## Matching a target longitudinal speed of sound within a set of crystals of three elements

Calculations with r2SCAN, performed in the unnamed code for one candidate at a time, are used to find which of 10 crystals of three elements has a longitudinal speed of sound of 9.34 km/s to within 0.30 km/s. The candidates are listed below together with their mean atomic mass, which is known beforehand.

```
candidate          mean atomic mass (u)
AgPO3 (Fd-3m)                      37.4
CsRb3H4 (Pm-3m)                    49.2
GeSn4Te5 (R-3m)                   118.5
ScAl3O6 (R-3)                      22.2
TiSiC2 (P3m1)                      25.0
ZnHgS2 (P6_3mc)                    82.5
TaSN (P4/nmm)                      75.7
HgCdTe2 (P-4m2)                   142.1
Ta2MoN3 (P-6)                      83.3
TiAlNi2 (Heusler)                  48.1
```

Earlier results for crystals of three elements show that those with a higher mean atomic mass mostly have a lower longitudinal speed of sound. This guides the choice of candidates. Starting with ScAl3O6, one obtains a longitudinal speed of sound of 9.81 km/s. This is too high, so a crystal with a higher mean atomic mass is taken next. The choice is TiSiC2, with a mean atomic mass of 25.0 u, and it gives 9.31 km/s. The search among the crystals is therefore complete, with this crystal meeting the target of 9.34 km/s.